Among 12 crystals that contain magnesium, which one reaches a minimum direct gap of 2.426 eV, to within 0.200 eV? Candidates are calculated one by one with DD-r2SCANH in VASP. Structural relaxation was done beforehand with r2SCAN.

For all candidates the mean atomic mass is known in advance:

```json
[
  {"candidate": "Mg2ZrTiO6", "structure": "P4/mmm", "mean atomic mass (u)": 28.4},
  {"candidate": "MgCdO2", "structure": "R3m", "mean atomic mass (u)": 42.2},
  {"candidate": "Mg2AlCuS4", "structure": "I-42m", "mean atomic mass (u)": 33.4},
  {"candidate": "SrMg2AsP", "structure": "P3m1", "mean atomic mass (u)": 48.4},
  {"candidate": "CsMg4P3", "structure": "P4/mmm", "mean atomic mass (u)": 40.4},
  {"candidate": "MgO", "structure": "rock salt", "mean atomic mass (u)": 20.2},
  {"candidate": "Mg2HgC3N6", "structure": "C2/m", "mean atomic mass (u)": 30.8},
  {"candidate": "MgCdTe2", "structure": "R3m", "mean atomic mass (u)": 98.0},
  {"candidate": "CaMg2AsP", "structure": "P3m1", "mean atomic mass (u)": 38.9},
  {"candidate": "MgF2", "structure": "rutile", "mean atomic mass (u)": 20.8},
  {"candidate": "MgSe", "structure": "rock salt", "mean atomic mass (u)": 51.6},
  {"candidate": "Mg2AlCuTe4", "structure": "I-42m", "mean atomic mass (u)": 81.2}
]
```

For crystals that contain magnesium, those whose mean atomic mass is higher have mostly had a minimum direct gap that is smaller, according to earlier results. That guides which candidate comes next.

I start with SrMg2AsP, which gives 3.034 eV. That is too high, so the next candidate should have a higher mean atomic mass: MgSe, with 51.6 u. It gives 4.329 eV. The result for MgSe moved away from the target, against the rule of thumb, so mean atomic mass is not all that matters. The search continues. Since the value is too high, a higher mean atomic mass is needed. Mg2AlCuTe4 has 81.2 u and gives 2.728 eV. The result is above the target. I turn to a crystal with a higher mean atomic mass, MgCdTe2 (98.0 u), which gives 2.547 eV. That matches the target of 2.426 eV, and the search stops after four runs.